Here the task was to find, among 13 crystals that contain gallium, a crystal with a minimum direct gap of 1.43 eV (tolerance 0.04 eV). We worked through them one by one with SCAN calculations in VASP. We did not relax the structures in these runs. That had been done beforehand with PBE+D3(BJ).

The mean atomic mass of every candidate was already known and was listed as follows.

| candidate | mean atomic mass (u) |
|---|---|
| Ga4Te2SeS (P3m1) | 80.6 |
| GaIn3S4 (Cm) | 67.8 |
| Ga2SeS (R3m) | 62.6 |
| AlGaAsN (P-6m2) | 46.4 |
| Ga3InTe4 (P3m1) | 104.3 |
| GaInSe2 (R3m) | 85.6 |
| GaSe (P-6m2) | 74.3 |
| Ga2SeS (P3m1) | 62.6 |
| Ga4Te2SeS (Pm) | 80.6 |
| Ga2TeSe (R3m) | 86.5 |
| Ga2TeSe (P-6m2) | 86.5 |
| Ga5In3TeSe7 (Cm) | 85.8 |
| GaIn3Se2S2 (P3m1) | 79.5 |

The choice was guided by earlier results for crystals that contain gallium, where those with a higher mean atomic mass mostly had a smaller minimum direct gap.

Our first calculation was for Ga4Te2SeS (Pm) and gave a minimum direct gap of 0.83 eV. To bring the value up, the next pick had a lower mean atomic mass. It was Ga2SeS (R3m), whose mean atomic mass was 62.6 u, and the result was 1.39 eV. So this crystal was the one, and the search ended.